We calculate the volume per atom of 9 crystals that contain strontium one by one with rMS-RPBEl in VASP 6.6.1 until one reaches 20.33 Å³ within 0.30 Å³. We start from the known mean atomic mass of the candidates, listed below.

| candidate | mean atomic mass (u) |
|---|---|
| Sr3ZnO (Pm-3m) | 68.8 |
| Sr2SiO4 (I4/mmm) | 38.2 |
| SrCuAuGe2 (I-4m2) | 98.7 |
| SrCuO2 (P4/mmm) | 45.8 |
| SrPbO3 (cubic perovskite) | 68.6 |
| SrTaO3 (cubic perovskite) | 63.3 |
| Sr2ScRuO6 (Fm-3m) | 41.7 |
| SrVO3 (cubic perovskite) | 37.3 |
| SrCuAgGe2 (I-4m2) | 80.9 |

Earlier results for crystals that contain strontium show that those with a higher mean atomic mass mostly have a larger volume per atom. This guides the choice of candidates.

The first candidate is Sr2SiO4, and its volume per atom comes out as 12.48 Å³. The result is too low. A higher mean atomic mass points to SrPbO3, with 68.6 u, and the calculation gives 15.90 Å³. We continue with SrCuAgGe2, whose mean atomic mass is higher at 80.9 u, because the last result is too low. This yields 20.27 Å³. The result matches the target within the tolerance, which identifies this crystal as the one sought.